### Finding the pressure that gives CoNi3Si4 (Pm) the wanted lattice parameter b

Using VASP with PBE, I searched for the pressure at which the lattice parameter b of CoNi3Si4 (Pm) comes to 3.1178 Å, within 0.0080 Å. For this check, the available settings are 0, 4, 8 and 12 GPa, so the answer has to come from one of those.

At 12 GPa the result is 3.0786 Å.
Pressure usually shortens the lattice parameters. Given that the value is too low, 8 GPa is the sensible next setting, and it gives 3.1199 Å.
This one is inside the tolerance, and the search ends with two runs.